**InAgPCl (P-6m2): pressure required for a given density**

We look for the pressure at which InAgPCl (P-6m2) has a density of 5.039 g/cm³, within 0.030 g/cm³. The runs use PBE in CP2K 2026.2. Runs can be carried out at 0, 2, 4 and 6 GPa and at no other setting.

The first run, at 2 GPa, gives 4.701 g/cm³.

With the value too low, the next setting is chosen on the side indicated by physics: pressure raises the density. This gives 4 GPa, with the result 4.883 g/cm³.

Fitting a straight line to the last two runs gives roughly 5.7 GPa. The closest setting is 6 GPa, where the value is 5.042 g/cm³.

The deviation from the target 5.039 g/cm³ is within the tolerance. The search ends here.